## Selecting a crystal with a set formation energy from crystals of space group P2_1/c

Goal: a formation energy of -0.654 eV/atom, within 0.070 eV/atom, among 10 crystals of space group P2_1/c. One candidate per run, calculated with PBEsol in GPAW 26.7.0.

The table lists the mean nearest-neighbour distance for each candidate, taken from earlier calculations.

```
candidate,mean nearest-neighbour distance (Å)
CuTe2I,2.544
LuScAl2Se6,2.499
TiGeO4,1.905
NiSeS,2.285
BaGa2As2,2.663
Zn3P2O8,1.648
MnRhS4,2.237
YCuSe2,2.515
WTeO6,1.900
NiIrGe2,2.392
```

Among crystals of space group P2_1/c, earlier results show that a larger mean nearest-neighbour distance mostly goes with a higher formation energy. This guides the choice of candidates.

First, LuScAl2Se6 is calculated. Its formation energy is -1.143 eV/atom. The result lies below the target, so the search moves to a larger mean nearest-neighbour distance. BaGa2As2, at 2.663 Å, gives -0.652 eV/atom. The crystal therefore meets the target -0.654 eV/atom, which completes the search.